Among 13 crystals of space group Fd-3m that contain oxygen, I wanted to find one with a lattice parameter a of 10.20 Å, allowing 0.05 Å. Rather than calculating all of them, I computed the lattice parameter a with r2SCAN in the unnamed plane-wave code for one candidate after another.

For each candidate the mean atomic mass is already known. It is listed in the following table.

```
candidate	mean atomic mass (u)
In2Ge2O7	44.3
CsSe2O6	43.0
Sn2Sb2O7	53.9
Sn2Bi2O7	69.8
RbTe2O6	48.5
Gd2Ti2O7	47.5
Lu2Ti2O7	50.7
Sn2As2O7	45.4
AgPO3	37.4
La2Ti2O7	44.1
NaTe2O6	41.6
Fe3O4	33.1
VAgO3	41.4
```

Among crystals of space group Fd-3m that contain oxygen, a higher mean atomic mass has mostly gone together with a larger lattice parameter a in earlier results, and I let this guide my choice. The search starts with CsSe2O6. Its lattice parameter a is 9.80 Å. The result is below the target. Moving to a higher mean atomic mass, I took RbTe2O6, at 48.5 u, which gives 10.40 Å. The straight line through the previous two points meets the target at a mean atomic mass near 46.7 u. I chose Gd2Ti2O7, at 47.5 u, as the nearest remaining candidate and found 10.18 Å. The search is over: this is the crystal that meets the target of 10.20 Å.